## Volume per atom of BaTaO3 (cubic perovskite) as a function of biaxial strain in the (111) plane

At what biaxial strain in the (111) plane does the volume per atom of BaTaO3 (cubic perovskite) come to 13.834 Å³, to within 0.030 Å³? I looked for it with PBE, run in GPAW 26.7.0. I can only run it at -1.5, 0, +1.5 and +3 %.

The first run, at 0 %, gives 14.055 Å³.
Right now the value is too high. Since stretching a crystal usually gives it more volume, I moved to -1.5 %. The value there is 13.839 Å³.
This is close enough to 13.834 Å³. The search ends after two runs.